Which of 11 crystals of space group Amm2 that contain nitrogen has a density of 3.34 g/cm³, within 0.20 g/cm³, is determined with PBEsol in VASP, the density being calculated for one candidate at a time. Values of the mean atomic mass are known for all candidates and are summarised below.

```
candidate	mean atomic mass (u)
Ba5NaCaLiN2	78.5
V3CN2	32.1
Zr3Hf3Al2N2	89.1
TaNbVCN2	60.8
HfTi3N2	58.4
B4PN3	14.5
GaIn3Sb3N	99.2
Ta3W2N5	98.1
Sc6AlGa2InN10	34.6
BaNaCa5LiN2	39.6
Al2GaBSb3N	64.2
```

Among crystals of space group Amm2 that contain nitrogen, a higher density is mostly seen where the mean atomic mass is higher, according to earlier results. This guides the selection.

A density of 8.86 g/cm³ is obtained for the first candidate, Zr3Hf3Al2N2.

As the value is too high, HfTi3N2 is calculated next, its mean atomic mass being lower at 58.4 u. The result is 7.57 g/cm³.

Too high a value is obtained, so the search moves to a lower mean atomic mass. For Sc6AlGa2InN10, with 34.6 u, the result is 5.30 g/cm³.

The result exceeds the target, and a candidate with a lower mean atomic mass is therefore chosen, namely B4PN3 (14.5 u). It yields 3.31 g/cm³.

The crystal sought is thus found after four runs.